# Screening crystals of space group R3m that contain germanium by minimum direct gap

Among 15 crystals of space group R3m that contain germanium, the task is to find one with a minimum direct gap of 1.008 eV, within 0.090 eV. Candidates were run with GFN1-xTB in tblite, one by one.

The table lists the mean nearest-neighbour distance of the candidates, as obtained in earlier calculations.

```
candidate	mean nearest-neighbour distance (Å)
Si2Ge3	2.4639
Si7Ge3	2.4359
Si5Ge3	2.4430
ZrSi4GeN8	1.8918
Si9Ge5	2.4415
Si3Ge	2.4330
Si8GeSnC10	1.9372
GeC4	1.6348
Si4GeSnN8	1.8818
HfSi4GeN8	1.8910
SiGe3	2.4818
Si4GePbN8	1.9024
Si2GeN4	1.8834
GeC	2.0034
SiGe	2.4659
```

Earlier results for crystals of space group R3m that contain germanium show that those with a larger mean nearest-neighbour distance mostly have a smaller minimum direct gap. This guides the choice of the next candidate.

The first candidate is Si4GeSnN8, whose minimum direct gap comes out at 2.846 eV. That is too high, so a crystal with a larger mean nearest-neighbour distance comes next: SiGe3, with a mean nearest-neighbour distance of 2.4818 Å. It gives 0.536 eV. A straight-line estimate through the last two results lands at a mean nearest-neighbour distance of about 2.3592 Å. Since Si3Ge, at 2.4330 Å, is closest among the rest, it was run next and gave 0.970 eV. This crystal meets the target of 1.008 eV and is the one we wanted. The search took three runs.